At which biaxial strain in the (0001) plane does the volume per atom of InCuO2 (P6_3/mmc) reach 13.1 Å³, within 0.1 Å³? I answer this with PBEsol calculations in GPAW. I can give results for -3, -2, -1 and 0 % only, since these are the settings at which runs are possible.

At 0 %, the first result is 13.6 Å³. The last result was too high. Since stretching a crystal usually gives it more volume, the target lies toward −2 %, and that run gave 13.3 Å³. A linear estimate from the last two runs puts the target near −3.3 %, so I run at −3 %, the closest available setting. It gives 13.1 Å³. With 13.1 Å³ at −3 %, the search ends after three runs.

The table below lists all runs described above, in the order I made them.

| strain (%) | volume per atom (Å³) |
|---|---|
| 0 | 13.6 |
| −2 | 13.3 |
| −3 | 13.1 |